Matching a desired elastic constant C13 across crystals that contain sulfur

To find a crystal among 10 crystals that contain sulfur with an elastic constant C13 of 60.84 GPa (within 1.00 GPa), candidates were calculated one after another at the PET-MAD-S 1.6 level using UPET.

Earlier calculations provide the volume per atom for every candidate, as summarized below.

| candidate | structure | volume per atom (Å³) |
|---|---|---|
| Zn6Te5S | P-4m2 | 26.903 |
| K3SI | R3 | 43.119 |
| Cd5TeS4 | R3m | 27.092 |
| Be2Cd3Se4S | I-4m2 | 22.933 |
| Sn2SeS | R-3m | 26.039 |
| ZnCdSeS | P3m1 | 24.046 |
| Mg5TeS4 | R3m | 24.598 |
| WS3 | P4/nmm | 28.276 |
| ZrHfGe2S8 | P422 | 19.277 |
| K4Cd2CS2 | P4/mmm | 26.856 |

Since earlier results for crystals that contain sulfur show that a larger volume per atom mostly goes with a lower elastic constant C13, the candidates are chosen with this in mind.

We began with Zn6Te5S, whose elastic constant C13 comes out as 39.83 GPa.

Being too low, this led us to a candidate with a smaller volume per atom, namely Be2Cd3Se4S (22.933 Å³), for which the calculation gives 49.10 GPa.

The value lies below the target, and the next candidate, ZrHfGe2S8, has a smaller volume per atom of 19.277 Å³. It yields 61.36 GPa.

With this result, the search has found the crystal it was looking for, after three runs.